# Screening of crystals of space group Immm for a given formation energy

We looked for a formation energy of −0.905 eV/atom, within 0.090 eV/atom, among 13 crystals of space group Immm. One candidate at a time was calculated with PBE+U in VASP. The following table reports, for each candidate, the volume per atom obtained in earlier calculations.

<table>
<tr><th>candidate</th><th>volume per atom (Å³)</th></tr>
<tr><td>Gd3Ga5Ni2Ge4</td><td>18.57</td></tr>
<tr><td>Gd3Ga8Pt3</td><td>18.82</td></tr>
<tr><td>EuFe6Re6</td><td>15.02</td></tr>
<tr><td>Gd2TmGa8Ag3</td><td>19.42</td></tr>
<tr><td>BaSr2Mn2O5</td><td>16.10</td></tr>
<tr><td>Eu2Mn3O5</td><td>14.02</td></tr>
<tr><td>Mg2CoO3</td><td>9.63</td></tr>
<tr><td>SmEu2Mg4Al7</td><td>22.87</td></tr>
<tr><td>Ca2Ni3O5</td><td>11.59</td></tr>
<tr><td>Ba2SrNi2O5</td><td>16.10</td></tr>
<tr><td>GdPtSi2</td><td>18.45</td></tr>
<tr><td>GdY2Zn4Sn4</td><td>23.00</td></tr>
<tr><td>V4Cu3AgO12</td><td>10.07</td></tr>
</table>

Earlier results for crystals of space group Immm show that those with a larger volume per atom mostly have a higher formation energy. This trend guides the choice of candidates.

The first candidate was Gd3Ga8Pt3, with a formation energy of −0.741 eV/atom. The value was too high. The next candidate, Gd3Ga5Ni2Ge4, has a smaller volume per atom of 18.57 Å³, and it gave −0.494 eV/atom. Contrary to the rule of thumb, Gd3Ga5Ni2Ge4 moved the result away from the target. Factors other than the volume per atom must also play a part. Since the value was above the target, we chose a crystal with a smaller volume per atom. The choice was BaSr2Mn2O5, at 16.10 Å³, which gave −2.502 eV/atom. The last two results define a straight line that reaches the target at a volume per atom of about 18.06 Å³. The nearest remaining candidate, GdPtSi2 with 18.45 Å³, gave −0.957 eV/atom. It is therefore the crystal that was looked for. The search required four runs.